The aim of this part was to find the biaxial strain in the (001) plane at which the in-plane stress of TiTa5C6 (C2/m) reached 11.843 GPa, within 1.000 GPa. To answer this, calculations were run with PET-MAD-S 1.6 in UPET 0.3.1. Calculations could be done only for the settings -3, -1.5, +1.5 and +3 %, and no values between or beyond these were available.

The search began at -1.5 %, with a result of -6.234 GPa. At this point the value was too low. From physics, more stretching needs more tensile stress. Following this, +1.5 % was run next and gave 5.819 GPa. From a straight line through the two most recent runs, the target lay at about +3.0 %. The next run was made at +3 %, the nearest available setting, and gave 11.809 GPa. This result was close enough to the target of 11.843 GPa, and the search was stopped after three runs.